## Crystals of three elements screened by volume per atom

Target: a volume per atom of 26.575 Å³ ± 0.600 Å³. Candidates: 12 crystals of three elements. Method: PET-OMat-S, UPET, one candidate per run.

Already available for all candidates is the mean atomic mass, tabulated below.

```
candidate,mean atomic mass (u)
TiNbCo2 (P4/mmm),64.7
KNdTe2 (R-3m),109.6
Zr2GaSi3 (C2/m),56.1
HfTi2N3 (C2/c),52.7
La2V2O7 (Fd-3m),44.7
CdHg5S6 (P31m),109.0
BaZn2P2 (I4/mmm),66.0
V3AsP2 (Cmcm),48.3
NbMnP (Pnma),59.6
YScO3 (cubic perovskite),36.4
Si4GeC (P3m1),32.8
TiAl2Pt (P4/mmm),74.2
```

For crystals of three elements, previous results show that the volume per atom is mostly larger where the mean atomic mass is higher. The next candidate is chosen with this in mind.

1. Candidate 1: BaZn2P2. Result: 21.801 Å³.
2. This is too low, so a crystal with a higher mean atomic mass is taken next: CdHg5S6, with 109.0 u. It gives 26.872 Å³.

The result matches the target of 26.575 Å³, so this crystal is the one looked for, found after two runs.